The task is to find the biaxial strain in the (0001) plane that puts the density of AlInCO (P3m1) at 5.115 g/cm³, with a tolerance of 0.010 g/cm³. We calculate with PBEsol, using GPAW. The available settings are -2.4, -1.2, 0, +1.2 and +2.4 %. There are no runs at any other setting.

First run, at +2.4 %: 5.028 g/cm³. We know that stretching a crystal usually lowers its density. With the current value too low, that points to 0 %, and the run there gives 5.156 g/cm³. On a straight line through the last two results, the target sits at about +0.8 %. At +1.2 %, the nearest setting, we get 5.087 g/cm³. So the target of 5.115 g/cm³ is bracketed by the neighbours 0 % and +1.2 %, yet both fall outside the tolerance. That ends the search with no setting found. +1.2 % is closest, giving 5.087 g/cm³. On a straight line between the two, the target would sit at about +0.7 %.